Picking out one of the sheets that contain gallium by its ionisation energy

We have 10 sheets that contain gallium and want one whose ionisation energy is 6.196 eV, plus or minus 0.060 eV. One candidate at a time, we calculate it with r2SCAN+D3(BJ) in GPAW. From earlier calculations, we already know the mean nearest-neighbour distance of each candidate:

\begin{tabular}{lrr}
\hline
candidate & form & mean nearest-neighbour distance (Å) \\
\hline
Ga5InTe6 & 2 layers & 2.572 \\
GaInS2 & 2 layers & 2.432 \\
Al2GaTe3 & single layer & 2.575 \\
GaS & turned 180°, S over Ga & 2.336 \\
GaInSeS & 2 layers & 2.491 \\
Ga2SeS & single layer & 2.399 \\
GaSe & turned 180°, Se over Ga & 2.446 \\
GaTeCl & single layer & 2.336 \\
GaTe & 2 layers & 2.544 \\
AlGaTe2 & 2 layers & 2.573 \\
\hline
\end{tabular}

Among sheets that contain gallium, a larger mean nearest-neighbour distance has mostly gone with a lower ionisation energy in earlier results, so we can use the mean nearest-neighbour distance as a guide. First we calculate GaTeCl. The result is 6.893 eV. The result is above the target, so we pick a crystal with a larger mean nearest-neighbour distance, namely GaSe at 2.446 Å, and get 5.740 eV. The linear estimate says a mean nearest-neighbour distance of about 2.402 Å. The best match left is Ga2SeS, with 2.399 Å, and it comes out at 6.232 eV. So this crystal is the match, and the search ends after three runs.